Search for the strain along [001] under uniaxial stress that brings the volume per atom of PbAs2S4 (Pnma) to 23.41 Å³, within 0.01 Å³. The values are calculated with PBE in VASP. The set of possible settings is fixed. It consists of -2.25, -1.5, -0.75 and 0 %.

At 0 %, the first run gives 23.66 Å³. Because stretching a crystal usually gives it more volume and the current value is too high, the next setting to try is -1.5 %. This yields 23.48 Å³. The last two runs define a straight line. It hits the target near -2.08 %. The run at -2.25 %, the nearest setting, gives 23.41 Å³. The target was 23.41 Å³. This result is within the tolerance, so the search ends.